Which of 11 crystals that contain sulfur has a minimum direct gap of 2.00 eV, within 0.10 eV? We calculate the minimum direct gap with LAK in VASP, one candidate at a time. Before these calculations, the crystal structures were relaxed with PBE. The following table shows the mean atomic mass, known in advance for every candidate.

```
candidate    structure  mean atomic mass (u)
Cd3Se2S         Cmc2_1                  87.9
Mg2SO           P4/mmm                  24.2
Cd4HgS5          I-4m2                  81.1
ZnCdSeS            R3m                  72.2
InAgSeS     I2_12_12_1                  83.4
SnS               Pnma                  75.4
KNbSO2            P4mm                  39.2
Mg6Se5S           P3m1                  47.7
NaYbS2            R-3m                  65.0
NaAgS             Pnma                  54.3
Cd5Te2SeS2       I-4m2                  96.0
```

Earlier results for crystals that contain sulfur show that those with a higher mean atomic mass mostly have a smaller minimum direct gap, and this guides the choice of the next candidate.

The first candidate, NaYbS2, gives 3.98 eV.

Too high, so we pick a crystal with a higher mean atomic mass, namely Cd5Te2SeS2 at 96.0 u. It yields 1.02 eV.

A straight line through the last two results puts the target at a mean atomic mass of about 85.7 u. Among the crystals left, Cd3Se2S comes nearest with 87.9 u, and it gives 1.40 eV.

A linear estimate from the last two results points to a mean atomic mass near 75.1 u. The closest remaining candidate is SnS (75.4 u), which yields 1.63 eV.

The result lies below the target. We therefore turn to ZnCdSeS, whose mean atomic mass of 72.2 u is lower, and obtain 1.94 eV.

That matches the target of 2.00 eV, and the search stops after five runs.